Finding the pressure that gives HfNb7C2N6 (Pmm2) a chosen lattice parameter c

At which pressure does the lattice parameter c of HfNb7C2N6 (Pmm2) come to 8.956 Å, within 0.008 Å? Calculations with PET-MAD-S 1.6 in UPET 0.3.1 answer this. Runs are available only at the following settings: 0, 5, 10 and 15 GPa.

The first calculation is done at 0 GPa and comes out at 9.009 Å.

At this point the value is too high. We know that pressure usually shortens the lattice parameters. Following that, the next choice is 5 GPa, and the result is 8.952 Å.

This is close enough to 8.956 Å, so no further runs are needed.